To find the biaxial strain in the (0001) plane at which the mean nearest-neighbour distance of Ru (hcp) comes to 2.6634 Å (within 0.0010 Å), I ran EAM calculations in LAMMPS 22 Jul 2025. The available runs are at 0, +0.75, +1.5 and +2.25 %, and computing at any other setting was not possible.

The first run, at +2.25 %, gives 2.6782 Å. Given that stretching a crystal usually moves its atoms apart and that the result is too high, +1.5 % is next. That run returned 2.6766 Å. Still short of the target after a step the right way, so the run goes on to +0.75 %. It gives 2.6636 Å. That is within tolerance of the target, so the search stops here.

Below is each run mentioned above, listed in the order it was made.

```
strain (%)  mean nearest-neighbour distance (Å)
2.25                                     2.6782
1.5                                      2.6766
0.75                                     2.6636
```